The biaxial strain in the (111) plane is to be found at which BP (zinc blende) has a maximum zone-centre phonon frequency without LO shift of 866 cm⁻¹, within 4 cm⁻¹. Calculations are done with PBEsol in GPAW 26.7.0. Runs are restricted to the settings -4.5, -3, -1.5 and 0 %.

First, 0 % is tried, giving 812 cm⁻¹. The result from the first run, made at one end of the settings, is too low. The search is thus confined to one side, and -3 % follows. The value obtained is 867 cm⁻¹. The target of 866 cm⁻¹ is met within the tolerance. The search is complete after two runs.